The target is a mean nearest-neighbour distance of 2.69 Å, with a tolerance of 0.02 Å. We compute candidates from 11 crystals of space group P-4m2 one after the other, using PET-MAD-S 1.6 in UPET.

Each candidate comes with a known mean atomic mass, as listed here:

```
candidate,mean atomic mass (u)
SiGeC6,21.60
TiSiC2,24.99
Al4As3P,45.46
HfSiC2,57.65
Ni3Pt3Sn2,124.84
Zr2HfTiO8,44.73
ZrSeO,62.06
KYCdN2,53.69
MgZnO2,30.42
Ni2NCl,41.71
ZrSiC2,35.83
```

Earlier results for crystals of space group P-4m2 show that those with a higher mean atomic mass mostly have a larger mean nearest-neighbour distance. This guides the choice of the next candidate.

We begin with KYCdN2 and find 2.46 Å. This is too low, so we take a crystal with a higher mean atomic mass next: ZrSeO, whose mean atomic mass is 62.06 u. It gives 2.27 Å. For ZrSeO the value moves the wrong way. The mean atomic mass guides the search only in part, and we continue. Since the result is too low, we go to a higher mean atomic mass: Ni3Pt3Sn2, at 124.84 u, gives 2.70 Å. This crystal is the one the search looks for, and the search ends after three runs.